There are 13 crystals of space group C2/m to choose from, and the goal is a density of 12.81 g/cm³ within 0.20 g/cm³. Candidates are calculated in turn with SevenNet-0 in SevenNet. Here is the mean atomic mass for all candidates, which was known beforehand.

| candidate | mean atomic mass (u) |
|---|---|
| NaBiO3 | 55.99 |
| Na2MgGeO4 | 25.86 |
| HfRuSn2O6 | 61.30 |
| Y4NbBi2SbSe14 | 95.17 |
| Sr4TaRhO8 | 54.45 |
| Hf8C3N3 | 107.57 |
| Ta2NbAl9 | 58.14 |
| Ba2BiSbS6 | 79.78 |
| Bi4AsBrO4 | 105.47 |
| Mg5CuO6 | 23.42 |
| HfTaRu2O8 | 57.46 |
| SiGeC | 37.58 |
| La2AlGaO6 | 47.05 |

Among crystals of space group C2/m, a higher mean atomic mass has mostly gone with a higher density in earlier results, so the next candidate is chosen accordingly.

For Ta2NbAl9, the first candidate, the result is 6.03 g/cm³. Since the value falls short, a candidate with a higher mean atomic mass comes next. That is Hf8C3N3 (107.57 u), which gives 12.86 g/cm³. The value is acceptably close to 12.81 g/cm³, which makes this crystal the answer.